Search over share of O replaced by Cl for a chosen lattice parameter a in BiVO4 (I4_1/a)

Runs with MACE-MPA-0+D3(BJ) in MACE are used to locate the share of O replaced by Cl at which the lattice parameter a of BiVO4 (I4_1/a) equals 5.1397 Å, within 0.0100 Å. Available settings for the runs: 0, 3.12, 6.25 and 12.5 %. No other values can be run.

Run 1, at 3.12 %, gives 5.1921 Å.

Above target. To find the direction, a second run at 6.25 %: 5.2448 Å.

A linear estimate gives about 0.0 %. Run at 0 %, nearest possible: 5.1420 Å.

That meets the target 5.1397 Å within tolerance. Search stopped after three runs.